**Si3GeSnC3 (Cm): the biaxial strain in the (100) plane for a given density**

The task is to find the biaxial strain in the (100) plane at which Si3GeSnC3 (Cm) has a density of 4.635 g/cm³, within 0.008 g/cm³. The calculations use PET-OMat-S in UPET. The available settings are limited to -0.5, 0, +0.5 and +1 %.

A first calculation at +1 % yields 4.536 g/cm³. So far the value is too low. It is known that stretching a crystal usually lowers its density. This points to 0 % as the next setting. The result is 4.614 g/cm³. By a straight line through the last two results, the target lies at about -0.27 %. The nearest setting available is -0.5 %. There the result is 4.652 g/cm³. The target 4.635 g/cm³ is bracketed by two neighbouring settings, -0.5 % and 0 %. Both results lie outside the tolerance. So no setting is found. The closest is -0.5 %, which gives 4.652 g/cm³. Linear interpolation suggests about -0.28 %.

The runs, in the order in which they were made, are as follows.

| strain (%) | density (g/cm³) |
|---|---|
| 1 | 4.536 |
| 0 | 4.614 |
| -0.5 | 4.652 |